Identification of a crystal with the required band gap among crystals that contain aluminium

The band gap is calculated with revPBE in Quantum ESPRESSO for one candidate at a time, until one of 14 crystals that contain aluminium gives 5.4 eV within 0.2 eV. The crystal structures were relaxed with PBEsol before these calculations. The mean atomic mass, already known for each candidate, is listed below.

```
candidate	structure	mean atomic mass (u)
Y2Al3N5	R-3m	33
AlGaIn2As4	Cm	78
Ta3AlRu8	R3m	115
Al2InB2N5	R3m	26
YAlO3	Imma	33
YAl2InN4	Pmm2	39
AlGaInAs2P	Pm	65
AlInSbP	Pmm2	74
AlGa2AsP2	I-4m2	51
AlInSbN	Pmm2	69
Al2NiCuPt	P3m1	74
Sr2MnAlO6	P4/mmm	35
Al2Si2O7	C2/c	20
AlBAsN	Pmm2	32
```

The choice is guided by a trend seen in earlier results for crystals that contain aluminium: as the mean atomic mass rises, the band gap mostly falls.

The search starts with AlGa2AsP2, for which 1.5 eV is obtained. This is too low, so a crystal with a lower mean atomic mass is taken next: Al2Si2O7, with 20 u. It gives 5.4 eV. The crystal sought is thus identified after two runs.